### Finding the biaxial strain in the (0001) plane that gives Lu4MgZnPd2 (R-3m) a chosen density

This section searches for the biaxial strain in the (0001) plane that brings the density of Lu4MgZnPd2 (R-3m) to 9.69 g/cm³, to within 0.02 g/cm³, using MACE-MPA-0 calculations in MACE. Runs are possible at -1.2, 0, +1.2 and +2.4 %, and not at any setting in between.

Starting at 0 %, the calculation gives 9.57 g/cm³.

It is known that stretching a crystal usually lowers its density. As the value obtained so far is too low, the search moves to -1.2 %, and the result there is 9.68 g/cm³.

This is within the tolerance of the target, so the search ends after two runs.